For SiSn (I-4m2), the pressure is varied until the mean nearest-neighbour distance is 2.7089 Å within 0.0030 Å. All runs use r2SCAN in GPAW 26.7.0. Runs are possible only at the following settings: 0, 2, 4 and 6 GPa.

The first run, at 0 GPa, gives 2.7655 Å. So far the result is too high, and because pressure usually brings the atoms closer together, the search moves to 2 GPa: 2.7444 Å. A linear estimate through the last two results gives about 5.4 GPa. Nearest available is 6 GPa: 2.7082 Å. That is close enough to the target, so the search stops here.

The following table collects the runs in the sequence in which they were performed.

```
pressure (GPa)  mean nearest-neighbour distance (Å)
0                                            2.7655
2                                            2.7444
6                                            2.7082
```